# Adjusting pressure to reach a target lattice parameter a in Sr2MgReO6 (Fm-3m)

The task is to find the pressure that brings the lattice parameter a of Sr2MgReO6 (Fm-3m) to 7.679 Å within 0.020 Å. To this end, calculations were performed with PBE in VASP. Runs are possible at 0, 5, 10 and 20 GPa and at no other settings.

The initial run was made at 5 GPa and produced 7.880 Å.

It is established that pressure usually shortens the lattice parameters. Given that the value so far is too high, the next setting to examine is 10 GPa, and its result is 7.801 Å.

On a straight-line estimate through the last two results, the target lies at about 17.7 GPa. The next run was therefore made at 20 GPa, the nearest possible setting, and gave 7.668 Å.

This lies within the tolerance of the target, and the search is concluded after three runs.